Finding a target mean nearest-neighbour distance among crystals that contain silicon

Calculations with CHGNet 0.3.0 in the chgnet package, one candidate at a time, should find which of 12 crystals that contain silicon has a mean nearest-neighbour distance of 2.4402 Å within 0.0400 Å.

We start from the mean atomic mass of each candidate, which the table gives:

\begin{tabular}{lr}
\hline
candidate & mean atomic mass (u) \\
\hline
SiSnSe2S2 (C2) & 61 \\
CdSiAs2 (I-42d) & 73 \\
SiC (NiAs type) & 20 \\
SiO2 (I-4) & 20 \\
Si7Ge (R3m) & 34 \\
SiPb (rock salt) & 118 \\
Si2SnO6 (C222) & 30 \\
SiO2 (I-42d) & 20 \\
TiCoNiSi6 (I4mm) & 37 \\
HfSi2 (Fddd) & 78 \\
Si2SnCO8 (C2) & 26 \\
ZrSi5N8 (Pm) & 25 \\
\hline
\end{tabular}

The choice follows a trend from earlier results for crystals that contain silicon: those with a higher mean atomic mass mostly have a larger mean nearest-neighbour distance.

We begin with SiC and obtain 2.0345 Å. Too low, so we pick a crystal with a higher mean atomic mass, namely TiCoNiSi6 at 37 u. It yields 2.3553 Å. The value falls short, so the search moves to a higher mean atomic mass. SiSnSe2S2, at 61 u, returns 2.2573 Å. SiSnSe2S2 does not follow the rule of thumb: its result lies further from the target, so more than the mean atomic mass matters. Since the value is too low, we choose CdSiAs2, with a higher mean atomic mass of 73 u. The calculation gives 2.4630 Å. So the search ends here, with the crystal it looks for.